For AgPS3 (C2/m), we search for the thickness of a film with (110) faces that gives an electron affinity of 4.149 eV within 0.007 eV, using PBE in GPAW. The data set contains runs at 5.7, 11.3, 17 and 22.6 Å only.

A first run at 17 Å returns 4.287 eV.

Since the value is too high and one run gives no direction, the next run goes to 5.7 Å. It returns 4.153 eV.

The target, 4.149 eV, is reached within the tolerance, and the search stops.